**Locating a target electron affinity within films with (100) faces**

From a set of 12 films with (100) faces, a crystal with an electron affinity of 5.59 eV, within 0.20 eV, is to be found by successive r2SCAN calculations with VASP.

Values of the band gap from earlier calculations are given below for all candidates.

| candidate | crystal structure | film | band gap (eV) |
|---|---|---|---|
| SnO2(100) | rutile | 12.1 Å | 2.079 |
| Mg5Te3Se2(100) | C2/m | 9.2 Å | 2.102 |
| KH2N(100) | P4_2/ncm | 9.9 Å | 2.548 |
| ZnCd2Te3(100) | Imm2 | 4.5 Å | 2.486 |
| AlGa4P5(100) | Imm2 | 5.8 Å | 0.738 |
| Si3GeSn2(100) | Imm2 | 6.1 Å, H-capped | 1.036 |
| Zn2AgBO4(100) | I-42m | 7.1 Å | 1.088 |
| HfO2(100) | P4_2/nmc | 8.9 Å | 3.722 |
| SrHBr(100) | P4/nmm | 12.5 Å | 4.330 |
| BaSrF4(100) | P4/nmm | 6.3 Å | 6.022 |
| Cs2PdI6(100) | I4/mmm | 13.8 Å | 0.725 |
| Ga3In2SbAs4(100) | I-4m2 | 8.4 Å | 0.825 |

For films with (100) faces, it is known from earlier results that the electron affinity is mostly smaller where the band gap is larger. This relation is applied when candidates are chosen. Ga3In2SbAs4(100) is calculated first and gives 3.86 eV. A smaller band gap is sought next because the value is too low, and Cs2PdI6(100), with a band gap of 0.725 eV, gives 5.44 eV. This result is within the tolerance, so this crystal was identified as the one sought.